The task was to find the biaxial strain in the (010) plane that brought the minimum direct gap of ZnAl6SiN8 (Pm) to 3.667 eV, within 0.020 eV. Each run was a PBE calculation done in VASP. We could only run calculations at -1.5, -0.75, 0, +0.75 and +1.5 %, so we limited the search to these settings.

We started at 0 % and got 3.795 eV. That was too high. To learn which way the value changed, we ran a second calculation at +0.75 %, which gave 3.664 eV. That result fell within the tolerance of the target, and we ended the search after two runs. By interpolating between the runs, we found that the value would be exactly 3.667 eV at about +0.733 %.